SnS2 (CdI2 type): search over biaxial strain in the (0001) plane for a target band gap

Aim of this series: the biaxial strain in the (0001) plane giving SnS2 (CdI2 type) a band gap of 1.01 eV within 0.01 eV, found from runs with PBEsol+D3(BJ) in PySCF. Before these runs, the structures had been relaxed using PBE+D3(BJ). The runs were limited to -1, -0.5, 0, +0.5 and +1 %. No other settings were possible.

First run at 0 %: 1.03 eV. Since the value was too high and one run gave no direction, the next run was placed at -1 %. Result: 1.15 eV. The result moved away from the target, so the setting was changed to +0.5 %, on the other side. Result: 0.98 eV. The search stopped without success. Runs at the neighbouring settings 0 % and +0.5 % fell on either side of the target, 1.01 eV, both outside the tolerance. 0 % was the closer, with 1.03 eV. By linear interpolation the target corresponded to about +0.20 %.